The search covers 13 films that contain antimony. The goal is a surface energy of 0.566 J/m² within 0.020 J/m², calculated for each candidate in turn with PET-OMat-S in UPET. We start from known values. The next table gives the mean nearest-neighbour distance of each candidate from earlier work.

| candidate | crystal structure | film | mean nearest-neighbour distance (Å) |
|---|---|---|---|
| InAlSb2(11-20) | R3m | 4.5 Å | 2.700 |
| CdSnSb2(11-20) | R3m | 4.7 Å | 2.793 |
| GaIn2Sb3(010) | Imm2 | 20.3 Å | 2.763 |
| Ga2InSb3(11-20) | P3m1 | 6.6 Å | 2.717 |
| AlInBiSb(11-20) | R3m | 4.6 Å | 2.741 |
| GeSnSb2Te5(010) | Cm | 9.3 Å | 2.905 |
| SrHfSb2(11-20) | R-3m | 6.3 Å | 2.967 |
| Al2GaIn2Sb5(11-20) | R3m | 6.8 Å | 2.742 |
| Cu2Sb(001) | P4/nmm | 18.5 Å | 2.609 |
| LiMgSb(110) | half-Heusler | 20.1 Å | 2.728 |
| Al2InSb3(100) | I-4m2 | 11.1 Å | 2.723 |
| Al5SbAs2P2(010) | Imm2 | 6.0 Å | 2.437 |
| Ru2Sb2TeS(001) | P2_1 | 6.0 Å | 2.426 |

Past results for films that contain antimony guide the search. In these crystals a larger mean nearest-neighbour distance mostly means a lower surface energy.

1. You start with AlInBiSb(11-20), which gives 0.315 J/m².
2. That is too low, so the next candidate has a smaller mean nearest-neighbour distance: Cu2Sb(001), with 2.609 Å. It gives 0.561 J/m².

That matches the target of 0.566 J/m², and the search ends after two runs.